**Locating the biaxial strain in the (110) plane at which RbCl (CsCl type) reaches a target band gap**

Using G0W0@PBEsol in VASP, we look for the biaxial strain in the (110) plane at which the band gap of RbCl (CsCl type) equals 7.67 eV to within 0.01 eV. All structures used here were first relaxed with PBEsol. Keep in mind that calculations can be run only at -2.4, -1.2, 0, +1.2 and +2.4 %, so the answer has to be one of these settings.

At +2.4 %, the first calculation gives 7.50 eV. Since the first run, at the very edge of the range, fell short of the target, the search could only move one way. The run at 0 % followed and returned 7.67 eV. That is close enough to the target of 7.67 eV, and the search stops after two runs.